The question is which of 10 films that contain molybdenum has a density of states near the Fermi level of 0.327 states/eV per atom, within 0.020 states/eV per atom. I answer it by calculating the candidates one after another with r2SCAN in the unnamed plane-wave code. Earlier calculations already provide the mean nearest-neighbour distance of each candidate. I list these values here.

```
candidate        crystal structure                    film  mean nearest-neighbour distance (Å)
W5Mo2(100)                    Fmmm                   4.7 Å                                2.545
Ti3Al2Mo(10-10)              P-3m1                   7.7 Å                                2.662
NbWMo2(010)                   Cmm2                   4.5 Å                                2.558
W2MoSi5Ge(010)                  Cm                   6.8 Å                                2.536
MoP(11-20)               NiAs type                  12.9 Å                                2.391
Mo2O3(10-11)                     –  10 Å, O at the surface                                1.991
Ta3WMo2(110)                P4/mmm                   9.0 Å                                2.729
MoGeO2(11-20)                 R-3m                   8.4 Å                                2.046
HfMoN2(11-20)                P-6m2                   8.9 Å                                2.109
Al3Ru4Mo(100)               I4/mmm                  10.6 Å                                2.558
```

I used a trend from earlier results for films that contain molybdenum. Those with a larger mean nearest-neighbour distance mostly also have a higher density of states near the Fermi level.

The first calculation, for MoP(11-20), gives 0.539 states/eV per atom. The value is above the target. I therefore chose HfMoN2(11-20), with its smaller mean nearest-neighbour distance of 2.109 Å, and got 0.581 states/eV per atom. Against the rule of thumb, HfMoN2(11-20) took the result further from the target. The mean nearest-neighbour distance is clearly not the only factor, and the search goes on. Since the result is too high, I moved to Mo2O3(10-11), whose mean nearest-neighbour distance is smaller at 1.991 Å. The result is 0.322 states/eV per atom. With this result, I have found the crystal I was looking for, after three runs.